## The shear modulus of crystals that contain phosphorus: a screening

Calculations with PET-OMat-S in UPET, one candidate at a time, should find which of 14 crystals that contain phosphorus has a shear modulus of 29.86 GPa within 3.00 GPa. We know the formation energy of each candidate from earlier calculations, and the table shows these values.

| candidate | structure | formation energy (eV/atom) |
|---|---|---|
| AlB3As2P2 | R3m | −0.0998 |
| Ga3BiSbP | Imm2 | −0.0962 |
| TaNbP2 | Pc | −0.9561 |
| Fe2PI | P-6m2 | 0.0595 |
| TaNb2P3 | Amm2 | −0.9694 |
| Pt4Bi5P3 | R3 | −0.2554 |
| In3AsPN | P3m1 | 0.0271 |
| Ga5InAs2P4 | Cm | −0.3450 |
| AlGa3InP5 | R3m | −0.4042 |
| V2PN | R-3m | −0.8441 |
| Al5AsP4 | I-4 | −0.5980 |
| InBPN | R3m | −0.1943 |
| Ga2In2BiP3 | Cm | −0.1554 |
| ThP2 | Pnma | −1.1128 |

Earlier results for crystals that contain phosphorus guide the search. In these crystals, the shear modulus is mostly lower when the formation energy is higher.

The first candidate, TaNb2P3, gives 120.52 GPa. The result lies above the target. We therefore turn to In3AsPN, whose formation energy of 0.0271 eV/atom is higher, and obtain 26.90 GPa. With this result, the search has found the crystal it needs.